We want the minimum direct gap of GaN (zinc blende) at 1.706 eV, within 0.009 eV, and need the strain along [111] under uniaxial stress that gets us there. Method: LDA, program: CP2K 2026.2. The available settings are limited to 0, +0.75, +1.5 and +2.25 %, and the answer must be sought among these.

The first run, at 0 %, gives 1.816 eV. Since the first run already used an extreme setting and its value was too high, the search can only move one way. +0.75 % is next and gives 1.763 eV. The linear estimate says about +1.56 %. We ran the nearest available setting, +1.5 %, and got 1.705 eV. Close enough to 1.706 eV, so we're done.